Among 12 crystals of space group I-4, we look for a transverse speed of sound of 3.75 km/s, within 0.08 km/s. One candidate at a time, MACE-MPA-0+D3(BJ) calculations in MACE give the transverse speed of sound.

The table lists the mean atomic mass of each candidate, which is already known.

```
candidate   mean atomic mass (u)
LuV2BiO8                      51
Mg2SiGeN4                     26
Ba2SiGeN4                     54
MgCdGe2P4                     51
Al2CuAgSe4                    68
NaLiIn2Se4                    72
SnSiO4                        35
SiGeO4                        27
Sr2SiGeN4                     41
Ca2SiGeN4                     30
Al2AsPO8                      24
ZrHfTiGeO8                    43
```

Among crystals of space group I-4, a higher mean atomic mass mostly goes with a lower transverse speed of sound, according to earlier results. This guides which candidate we try.

The first candidate is Mg2SiGeN4, and its transverse speed of sound comes out as 4.88 km/s. Since the value is too high, we try ZrHfTiGeO8, which has a higher mean atomic mass (43 u). It gives 3.48 km/s. From the last two points, a straight line gave about 40 u for the mean atomic mass at the target. Sr2SiGeN4, with 41 u, was nearest among those left and gave 3.80 km/s. So this crystal is the one we look for, found after three runs.